The question here: at what strain along [1-100] under uniaxial stress does the uniaxial stress of La2O3 (P-3m1) reach 1.252 GPa, within 0.100 GPa? We answer it with r2SCAN calculations in the unnamed code. In this set of calculations, runs are possible at -1.5, -0.75, +0.75 and +1.5 % and nowhere in between.

A first run at -1.5 % comes out at -1.405 GPa.
The current value is too low. From physics, more stretching needs more tensile stress, so the search moves on to -0.75 %. The result is -0.683 GPa.
From a linear estimate, the target should lie near +1.26 %. The closest setting available is +1.5 %, giving 1.251 GPa.
This lands close enough to 1.252 GPa, and we stop.